Films that contain oxygen screened by ionisation energy

Among 12 films that contain oxygen, one with an ionisation energy of 5.21 eV, within 0.10 eV, was sought. Each candidate was calculated in turn with LDA in Quantum ESPRESSO. Before these calculations, all structures were relaxed with PBE.

Earlier calculations had already given the band gap for every candidate, as shown in the following table.

```
candidate          crystal structure                     film  band gap (eV)
SiO2(001)                   P4_12_12                    5.3 Å          3.281
ScAlO3(001)                     C2/m                   12.8 Å          3.748
Al2CO(100)                      Ima2                    7.9 Å          0.267
GaPO4(100)                       I-4                   10.0 Å          3.011
Zn3CdO4(10-10)                     –  11 Å, Cd at the surface          0.331
HfO2(010)                     P2_1/c                   10.4 Å          1.879
MgO(110)                   rock salt                    6.0 Å          1.955
Zr5Se2O8(001)                      –  14 Å, Se at the surface          1.602
MgZn3Cd2O6(10-10)                  –  10 Å, Cd at the surface          1.056
Cu2O(111)                      Pn-3m                   10.0 Å          0.510
MgCd2O3(10-10)                 P-3m1                    5.6 Å          0.656
TaAlO4(110)                     C2/m                    7.2 Å          3.921
```

The choice of the next candidate was guided by earlier results for films that contain oxygen: in these, a larger band gap was mostly found together with a higher ionisation energy. The first calculation, for Zr5Se2O8(001), gave an ionisation energy of 6.44 eV. The value exceeded the target, so the search moved to a smaller band gap, taking Zn3CdO4(10-10) (0.331 eV). It gave 5.46 eV. Being too high, this pointed to a crystal with a smaller band gap. The choice was Al2CO(100), with 0.267 eV, and it gave 5.13 eV. This crystal met the target of 5.21 eV and was therefore the one sought.